We calculate the density of 11 crystals that contain vanadium one by one with LDA in VASP until one reaches 4.951 g/cm³ within 0.200 g/cm³.

The following table gives the known mean atomic mass for each candidate.

```
candidate  structure  mean atomic mass (u)
TaVS2           R-3m                 74.00
TaNbVN3         P3m1                 61.14
NbVS4          P-6m2                 45.35
VAlO4           Cmcm                 23.65
BaMgVO4         I4mm                 39.51
V2CdCuO7          C2                 35.44
Ta2VPO10          Pm                 43.13
TaNb2VN4        Pmm2                 59.22
Ti3VSi8         Amm2                 34.94
HfTiVO6         P3m1                 41.48
VCo2MoAs4      P-6m2                 70.56
```

The search relies on earlier results for crystals that contain vanadium, in which a higher mean atomic mass mostly comes with a higher density.

Our first calculation, for HfTiVO6, yields a density of 7.463 g/cm³. To bring the value down, we take VAlO4, a crystal with a lower mean atomic mass of 23.65 u. The result is 3.745 g/cm³. A linear estimate from the last two results suggests a mean atomic mass of roughly 29.43 u. The closest remaining candidate is Ti3VSi8, with 34.94 u, whose calculation yielded 4.335 g/cm³. The result is too low, so we move to a crystal with a higher mean atomic mass: BaMgVO4, with 39.51 u. It gives 4.897 g/cm³. This is the crystal in question, and the search ends after four runs.